The question is at which pressure the band gap of CS2 (rutile) reaches 3.94 eV, within 0.10 eV. Calculations with DD-r2SCANH in VASP answer it. These calculations start from structures relaxed with HSE06+D3. Each run must use one of the settings 0, 1.5, 3 and 4.5 GPa.

The first run, at 4.5 GPa, gives 3.55 eV. The first setting tried was the outermost one available. The value it produced was too low. Only one direction is left open. The next run uses 1.5 GPa and returns 4.62 eV. A straight line through the two latest points reaches the target at roughly 3.4 GPa. The setting 3 GPa comes closest. The run there gives 4.00 eV. The result matches the target of 3.94 eV within the tolerance. The search stops after three runs.